Which of 9 single layers has an effective electron mass of 0.36 mₑ, within 0.02 mₑ? The effective electron mass is calculated with LDA in VASP, one candidate at a time. The calculations use structures relaxed previously with PBEsol. For every candidate, the minimum direct gap is already available from previous calculations and is listed below.

| candidate | minimum direct gap (eV) |
|---|---|
| InCl3 | 3.870 |
| SbCl3 | 2.761 |
| BiCl3 | 3.310 |
| AsCl3 | 3.143 |
| LiSbBr4 | 2.147 |
| In2S3 | 1.712 |
| AgSbBr4 | 1.266 |
| CuSbBr4 | 0.571 |
| Bi2S3 | 1.468 |

In earlier results for single layers, minimum direct gaps and effective electron masses mostly rise together: a larger minimum direct gap, a larger effective electron mass. The selection follows this trend.

First run: Bi2S3, giving 0.26 mₑ.

Below the target. Next is LiSbBr4, whose minimum direct gap is larger at 2.147 eV, with a result of 0.36 mₑ.

This is the crystal that was looked for. Total: two runs.